Which of the crystals that contain silver has the maximum zone-centre phonon frequency without LO shift we want

I used PBE in VASP 6.6.1 to find which of 13 crystals that contain silver reaches a maximum zone-centre phonon frequency without LO shift of 250.64 cm⁻¹. The tolerance was 30.00 cm⁻¹, and each run covered one candidate. I looked up the mean nearest-neighbour distance for each candidate in earlier calculations. The table below lists them.

| candidate | mean nearest-neighbour distance (Å) |
|---|---|
| Nb3Ag (Cu3Au type) | 2.946 |
| TaNbAg2O6 (R3) | 2.033 |
| KAgGeF6 (F-43m) | 2.040 |
| AgNO3 (R3m) | 1.556 |
| Ca2InAgO4 (P4/mmm) | 2.176 |
| Zn2AlAg (F-43m) | 2.769 |
| Rb2AgBiCl6 (P4/mmm) | 2.843 |
| AlNiAgRu (F-43m) | 2.636 |
| LiAgF2 (R-3m) | 2.059 |
| AgSe3 (Im-3m) | 2.787 |
| LiAgF2 (P6_3/mmc) | 2.175 |
| Ba2AgSb (Heusler) | 3.616 |
| Ag2SeBr6 (Fm-3m) | 2.800 |

I went by a trend seen in earlier results for crystals that contain silver. Those with a larger mean nearest-neighbour distance mostly have a lower maximum zone-centre phonon frequency without LO shift.

Ca2InAgO4 came first. Its maximum zone-centre phonon frequency without LO shift is 782.97 cm⁻¹.

The value is too high. Next came Nb3Ag, with a larger mean nearest-neighbour distance of 2.946 Å. That gives 213.56 cm⁻¹.

The last two results, on a straight line, reach the target at a mean nearest-neighbour distance near 2.896 Å. Among the candidates left, Rb2AgBiCl6 is nearest with 2.843 Å. It comes out at 234.79 cm⁻¹.

This is the one. The search among the crystals stops here.